The aim is to identify which of 11 crystals with the spinel structure has a maximum zone-centre phonon frequency without LO shift of 509.2 cm⁻¹, within 20.0 cm⁻¹. The maximum zone-centre phonon frequency without LO shift is calculated for one candidate at a time with MACE-MPA-0 in MACE.

The bulk modulus of each candidate is known from earlier calculations and is listed below.

```
candidate  bulk modulus (GPa)
Mg2SiO4                161.13
Co2CuTe4                71.27
CaY2Se4                 43.07
V2ZnSe4                 66.73
ZnCo2Se4                87.15
In2CuO4                110.37
PdRh2O4                165.47
LiTi2Se4                43.63
CaFe2Se4                53.92
MgIr2O4                137.13
Hf2SiN4                258.69
```

The choice of candidates is guided by earlier results for crystals with the spinel structure, in which a higher bulk modulus mostly goes with a higher maximum zone-centre phonon frequency without LO shift. The search begins with Mg2SiO4, giving 770.0 cm⁻¹. Since the value was above the target, Co2CuTe4 was tried next, with a lower bulk modulus of 71.27 GPa. The result was 247.9 cm⁻¹. A straight line through the last two results put the target at a bulk modulus of about 116.24 GPa. Of the remaining candidates, In2CuO4 came nearest (110.37 GPa) and gave 476.4 cm⁻¹. A linear estimate from the last two points places the target near a bulk modulus of 115.98 GPa. The closest remaining candidate is MgIr2O4, at 137.13 GPa, which yielded 508.5 cm⁻¹. The value falls within the tolerance, so the search was stopped at this crystal.